### Finding the pressure that gives AsI3 (R-3) a chosen minimum direct gap

Using r2SCAN in GPAW 26.7.0, we look for the pressure at which AsI3 (R-3) reaches a minimum direct gap of 2.293 eV, allowing a deviation of 0.010 eV. These calculations start from structures relaxed with r2SCAN+D3(BJ), not with the method used for the properties themselves. Runs exist for 0, 0.5, 1 and 1.5 GPa and for no other settings, so the question has to be answered on this grid.

A first calculation at 0 GPa yields 2.442 eV. Since the first run, made at the end of the range, gave a value that was too high, every setting that could lower it lies on the same side. We take 1 GPa next and find 2.201 eV.

From a straight line through the two latest points, the target should lie near 0.62 GPa. The closest setting available, 0.5 GPa, yields 2.291 eV. This agrees with the target within the tolerance, which concludes the search.